Screening of crystals that contain oxygen for a target band gap

From 14 crystals that contain oxygen, a crystal with a band gap of 9.4 eV, within 0.2 eV, was sought. Each candidate was calculated individually with mBJ in VASP. Structural relaxation had been carried out beforehand with HSE06, and those structures were used without change. The search was guided by the known mean atomic mass of each candidate, given in the table below.

| candidate | structure | mean atomic mass (u) |
|---|---|---|
| MgNbVO6 | Cm | 29.3 |
| AlCuO2 | P6_3/mmc | 30.6 |
| ZnO | wurtzite | 40.7 |
| Ba3HfTi2O9 | P-3m1 | 55.3 |
| Li8GeSnO8 | Amm2 | 20.8 |
| SrZnO2 | Cmcm | 46.2 |
| MgSiO3 | R-3 | 20.1 |
| BaPb3O4 | I4mm | 102.9 |
| ZrHfSiGeO8 | I-4m2 | 41.5 |
| BeO | P4_2/mnm | 12.5 |
| Mg2HfTiO6 | R3 | 37.1 |
| KTlO | C2/m | 86.5 |
| Ba2TaAlO6 | Fm-3m | 57.9 |
| YIn3O6 | R3 | 52.9 |

Candidates were selected using the trend found earlier for crystals that contain oxygen: a higher mean atomic mass mostly came with a smaller band gap. Starting with ZnO, we obtained 2.6 eV. The next candidate, BeO, was chosen for its lower mean atomic mass of 12.5 u, because the previous value was too low. It gave 9.4 eV. This crystal was therefore the one sought, and the search ended.